At what biaxial strain in the (0001) plane does the band gap of LiTaO3 (R-3c) reach 4.987 eV, to within 0.020 eV? This is answered with a series of HSE06@PBE calculations in GPAW. The geometries used here were obtained from an earlier relaxation with r2SCAN. Runs are possible at 0, +1.5, +3 and +4.5 % and at no other setting.

Starting at 0 % gives a value of 5.166 eV.

The first run used a setting at the end of the available range, and its result was too high. Only settings on one side therefore remain, and the next to try is +3 %, which gives 4.985 eV.

That is within the tolerance of the target value, and no further runs are needed.